Search across 10 nitrogen-doped crystals that contain phosphorus. Target gap between filled and empty levels: 0.9 eV ± 0.1 eV. Each candidate is run with r2SCAN in VASP 6.6.1. Distance to the site's neighbours of the candidates, from earlier calculations:

| candidate | crystal structure | defect | mean distance to neighbours (Å) |
|---|---|---|---|
| AlGa2SbP2 | P3m1 | N-doped, cell of 24 atoms | 2.0872 |
| ZnGaPS | R3m | N-doped, cell of 28 atoms | 1.9667 |
| AlGa3P4 | Cm | N-doped, cell of 32 atoms | 2.0305 |
| Al4As3P | Amm2 | N-doped, cell of 32 atoms | 2.0200 |
| LaP3O9 | C222_1 | N-doped, cell of 26 atoms | 1.6034 |
| AlIn3As2P2 | Pmm2 | N-doped, cell of 32 atoms | 2.2303 |
| Na2PHO4 | P2_1 | N-doped, cell of 32 atoms | 1.6020 |
| Al2Ga2As3P | P-4m2 | N-doped, cell of 32 atoms | 2.0156 |
| GaAlP2 | R3m | N-doped, cell of 28 atoms | 1.9594 |
| In4AsP3 | P-43m | N-doped, cell of 32 atoms | 2.2361 |

Earlier results for nitrogen-doped crystals that contain phosphorus show that a larger distance to the site's neighbours mostly comes with a smaller gap between filled and empty levels. This guides the choice of candidate.

Run 1, N-doped ZnGaPS: 0.0 eV. This lies below the target. A crystal with a smaller distance to the site's neighbours is tried next: N-doped LaP3O9, at 1.6034 Å. The result is 1.6 eV. The result is above target, so N-doped GaAlP2, with a larger distance to the site's neighbours of 1.9594 Å, is next. It gives 0.9 eV. Target met. This crystal ends the search after three runs.